The surface energy should be 1.56 J/m², within 0.09 J/m². Candidates: 10 films with (111) faces, calculated in turn with LDA in Quantum ESPRESSO 7.5.

From earlier calculations, the mean nearest-neighbour distance of each candidate is known:

```
candidate      crystal structure    film  mean nearest-neighbour distance (Å)
Ni(111)                      fcc   5.9 Å                                2.399
YSn3(111)             Cu3Au type   5.3 Å                                3.176
PbF2(111)               fluorite  17.0 Å                                2.454
FeNi3(111)            Cu3Au type   8.0 Å                                2.388
Al2Ru(111)          antifluorite  13.3 Å                                2.449
K2Se(111)           antifluorite   8.6 Å                                3.215
Nb(111)                      bcc   6.6 Å                                2.638
Cu2O(111)                  Pn-3m   7.2 Å                                1.808
In(111)                      fcc  10.7 Å                                3.185
Cs2TeCl6(111)              Fm-3m  17.4 Å                                2.757
```

Earlier results for films with (111) faces show that those with a larger mean nearest-neighbour distance mostly have a lower surface energy. This guides the choice of the next candidate.

Ni(111) is calculated first and gives 2.54 J/m². To bring the value down, Cs2TeCl6(111) is chosen for its larger mean nearest-neighbour distance (2.757 Å). Result: 0.12 J/m². Drawing a straight line through the last two results gives about 2.544 Å for the mean nearest-neighbour distance. Of those left, PbF2(111) (2.454 Å) is nearest: 0.33 J/m². Too low, so a crystal with a smaller mean nearest-neighbour distance is next: Al2Ru(111) (mean nearest-neighbour distance 2.449 Å). It gives 1.52 J/m². This crystal is the one that was looked for, and the search ends.